The task is to find a crystal with a maximum zone-centre phonon frequency without LO shift of 401.2 cm⁻¹, within 9.0 cm⁻¹, among 12 crystals that contain bromine. Calculations run one by one with PBE in Quantum ESPRESSO 7.5.

The following table gives the bulk modulus of each candidate. All values come from earlier calculations.

```
candidate  structure  bulk modulus (GPa)
CsTlIBr       P4/mmm                11.1
RbPb2PBr2      P-6m2                27.5
KTlBr2         P-3m1                14.5
Cs3BrCl2       P-6m2                11.3
SrBr2       fluorite                27.8
Cd4PTe2Br       Pmm2                26.1
K2IBr         P4/mmm                13.6
KSrBr3        P4/mbm                17.3
Rb3BrCl2       P-6m2                13.2
CsTlBr2        P-3m1                12.9
LiBr       rock salt                25.9
Ti2BrN         P-6m2               125.8
```

Guide for this search: among crystals that contain bromine, those with a higher bulk modulus mostly have a higher maximum zone-centre phonon frequency without LO shift. This comes from earlier results.

1. The search starts with KTlBr2, which gives 118.1 cm⁻¹.
2. Too low. So the next pick has a higher bulk modulus. Ti2BrN, with 125.8 GPa, gives 397.3 cm⁻¹.

This crystal fits. The search is complete after two runs.